Step by step: matching a target minimum direct gap among crystals that contain silicon

Among 11 crystals that contain silicon, we look for one whose minimum direct gap comes to 5.1 eV, allowing 0.2 eV either way. We calculate the minimum direct gap with PBE in Quantum ESPRESSO, one crystal at a time. The following table gives one value per candidate: its mean nearest-neighbour distance, as found in earlier calculations.

| candidate | mean nearest-neighbour distance (Å) |
|---|---|
| SiGe3O8 (C2) | 1.71 |
| HfSi2O6 (C2/c) | 1.67 |
| Si3Ge3N8 (P-6) | 1.78 |
| SiO2 (I-42d) | 1.63 |
| BaZrSi3O9 (P-6c2) | 1.75 |
| HfSi2O6 (C222) | 1.66 |
| SiGe3 (R-3m) | 2.44 |
| SiGe5N8 (F-43m) | 1.90 |
| HfSiO4 (P-42_1m) | 1.85 |
| Cr2SiO4 (Fddd) | 1.75 |
| Li2HgSi2O6 (R-3) | 1.73 |

When we choose among the candidates, a pattern from earlier results helps. In crystals that contain silicon, those with a larger mean nearest-neighbour distance mostly have a smaller minimum direct gap.

The first candidate is SiO2. Its minimum direct gap comes out as 5.8 eV.

The result is above the target. Moving to a larger mean nearest-neighbour distance leads to Li2HgSi2O6, whose mean nearest-neighbour distance is 1.73 Å. The calculation gives 1.9 eV.

A linear estimate from the last two results suggests a mean nearest-neighbour distance of about 1.65 Å. Among the crystals still left, HfSi2O6 (C222) is nearest, at 1.66 Å. Its result is 5.2 eV.

That is within the tolerance, which means we have found the crystal we wanted.